## Matching a target longitudinal speed of sound within crystals that contain scandium

Goal: among 13 crystals that contain scandium, one with a longitudinal speed of sound of 8.96 km/s, within 0.10 km/s. Candidates run one by one with PET-OMat-S in UPET 0.3.1. Candidates and their known mean atomic mass:

| candidate | mean atomic mass (u) |
|---|---|
| YSc2AlN4 (C2/m) | 32.7 |
| Sc6TlSnB2 (Fm-3m) | 61.4 |
| Sc2MnS3 (Immm) | 40.2 |
| Sc5In3N8 (Pmm2) | 42.6 |
| Sc2SiPb (Pmn2_1) | 81.3 |
| Sc5InN6 (R32) | 35.3 |
| LaScO3 (P-6m2) | 46.4 |
| Sc2Fe17C3 (R-3m) | 48.9 |
| YSc4N5 (I4/m) | 33.9 |
| ScNbGa2 (P4/mmm) | 69.3 |
| YSc6N7 (R-3m) | 32.6 |
| YScN2 (P-3m1) | 40.5 |
| Sc4AlN5 (I4/m) | 27.7 |

The choice is guided by earlier results for crystals that contain scandium: where the mean atomic mass is higher, the longitudinal speed of sound is mostly lower.

The first candidate, Sc2Fe17C3, gives 5.62 km/s. The value lies below the target, and a candidate with a lower mean atomic mass is taken: YSc6N7 (32.6 u), which gives 9.14 km/s. Linear estimate from the last two results: mean atomic mass about 33.4 u. Closest remaining is YSc4N5, at 33.9 u, giving 8.98 km/s. This is the crystal sought, found after three runs.